### Share of Te replaced by Se required for a given mean nearest-neighbour distance of LiZnPTe4 (I-4)

Calculations with PBEsol in GPAW are used to find the share of Te replaced by Se that brings the mean nearest-neighbour distance of LiZnPTe4 (I-4) to 2.3353 Å within 0.0100 Å. Calculations are available only at the following settings: 0, 25, 50, 75 and 100 %.

The first run, at 100 %, gives 2.2997 Å.
With the first run at the limit of the range giving too low a value, the remaining settings all lie on one side of it. Of these, 50 % is taken next. The result is 2.3734 Å.
From a straight line through the previous two points, the target should be reached at roughly 76 %. The next run, at 75 %, gives 2.3339 Å.
This meets the tolerance, and the search is complete after three runs.

For reference, the complete set of runs is tabulated below in the sequence in which they were carried out.

```
share replaced (%)  mean nearest-neighbour distance (Å)
100                                              2.2997
50                                               2.3734
75                                               2.3339
```